Target band gap: a search through crystals that contain germanium

Which of 11 crystals that contain germanium reaches a band gap of 4.439 eV? A deviation of up to 0.100 eV is accepted. The candidates are calculated one after the other, using WC in FLEUR. The crystal structures had been relaxed with PBEsol before these calculations. Known mean atomic masses of the candidates:

```
candidate  structure  mean atomic mass (u)
WSiGe         P4/nmm                 94.85
NiIrSiGe          Pm                 87.91
NiPtSiGe        P2_1                 88.62
CoNi3Ge4          Pm                 65.69
TaWSi2Ge2         Cm                 94.37
Si5GeN8        F-43m                 23.22
TiGeO4         F-43m                 30.75
Ca4GeBr4       P-43m                 61.40
ZrGeO4         P-4m2                 37.98
GeSiC2         P-4m2                 31.18
Ti2GeSnO8       Pmmm                 34.59
```

Among crystals that contain germanium, a higher mean atomic mass mostly goes with a smaller band gap. Earlier results show this. The search uses it as a guide.

CoNi3Ge4 is calculated first. It gives 0.000 eV. Too low. The next pick is TiGeO4, whose mean atomic mass is lower, at 30.75 u. It gives 4.389 eV. Its value meets the target of 4.439 eV within the tolerance. The search stops with this crystal.